We determine the biaxial strain in the (0001) plane at which the mean nearest-neighbour distance of MgZnO2 (P3m1) reaches 1.9307 Å to within 0.0020 Å, using LDA calculations in VASP. The search is restricted to the discrete settings -3, -1.5, 0, +1.5 and +3 %.

The first calculation, at +3 %, gives 1.9687 Å. The result to date is too high. It is established that stretching a crystal usually moves its atoms apart, so the search continues with +1.5 %, for which a value of 1.9613 Å is obtained. A linear estimate based on the last two runs places the target near -4.7 %. The closest setting available is -3 %, which yields 1.9306 Å. The result agrees with 1.9307 Å to within the tolerance, so the search ends here, after three runs in total.